Choice of the pressure for a given lattice parameter a of Si2Ge (Imma)

At which pressure does the lattice parameter a of Si2Ge (Imma) reach 3.8062 Å, within 0.0040 Å? We answer this with LDA calculations in VASP 6.6.1. The available settings are 0, 1.5, 3, 4.5 and 6 GPa. No other settings can be run.

First run: 4.5 GPa, giving 3.8225 Å. The current result is too high. It is known that pressure usually shortens the lattice parameters. This points to 6 GPa, which gives 3.8054 Å. This lies within the tolerance. The search stops here, after two runs.